### Choice of strain along [001] under uniaxial stress for a required volume per atom in MgS (rock salt)

We need the strain along [001] under uniaxial stress that brings the volume per atom of MgS (rock salt) to 17.59 Å³, within 0.02 Å³. Runs are made with PBEsol in Quantum ESPRESSO. Runs are possible at 0, +1, +2 and +3 % only.

We begin at 0 % and get 17.37 Å³. It is known that stretching a crystal usually gives it more volume. The value is too low, so +2 % is the next setting. It gives 17.58 Å³. This falls within the tolerance, and the search is done.